To establish the biaxial strain in the (001) plane that gives ZrTi2CrC4 (C2/m) a density of 5.869 g/cm³, within 0.008 g/cm³, a series of PBEsol calculations is run in VASP 6.6.1. Calculations are available only at -1, -0.5, 0, +0.5 and +1 %.

At -1 %, the starting point, the calculation gives 5.912 g/cm³. Stretching a crystal usually lowers its density, as is known. As the value so far is too high, the search continues with 0 %, which produces 5.830 g/cm³. A linear estimate from the last two runs places the target at about -0.48 %. The run is made at -0.5 %, the nearest available setting, and gives 5.871 g/cm³. With this result inside the tolerance, the search is complete after three runs.